The question here is at which pressure the band gap of Ge3Sn5O8 (Cm) reaches 1.15 eV, within 0.01 eV. Calculations with LDA in PySCF answer it. For the crystal structures, a relaxation with another method, rev-vdW-DF2, was done first. One thing to be aware of is that the setting cannot be varied freely. Runs are possible at 0, 0.5, 1 and 1.5 GPa and at no other values.

Starting at 1 GPa, the value is 1.20 eV. Too high so far. To see which way the value moves, a second run was made at 0.5 GPa, with the result 1.25 eV. A linear estimate from the last two runs suggests 1.50 GPa. I ran the nearest available setting, 1.5 GPa, and got 1.15 eV. Since this is within the tolerance, the search is finished, with three runs in total.